The biaxial strain in the (001) plane at which the density of SiGe (zinc blende) attains 3.79 g/cm³, to within 0.01 g/cm³, is to be determined. For this purpose, calculations are carried out with PET-OMat-S using UPET 0.3.1. The settings open to calculation are restricted to -1, -0.5, 0, +0.5 and +1 %.

The starting point is 0 %, for which 3.81 g/cm³ is found. The value obtained so far is too high. Since stretching a crystal usually lowers its density, the next run is made at +0.5 %, which gives 3.79 g/cm³. This value lies within the tolerance of the target, so the search is concluded after two runs.